### Which biaxial strain in the (0001) plane brings the volume per atom of CuCl (wurtzite) to its target value

We have been determining, by calculation with LDA in SIESTA, which biaxial strain in the (0001) plane gives CuCl (wurtzite) a volume per atom of 18.546 Å³ to within 0.040 Å³. The calculations could only be carried out at -3, -1.5, 0, +1.5 and +3 %, so the answer has to be read from these settings.

A first run at -1.5 % yielded 17.891 Å³. The value obtained so far was too low, and since stretching a crystal usually gives it more volume, the search moved to 0 %, which gave 18.105 Å³. A straight line through the last two runs reaches the target at about +3.1 %. The nearest available setting is +3 %, and the run there gave 18.562 Å³. Since this is within the tolerance, the search was complete.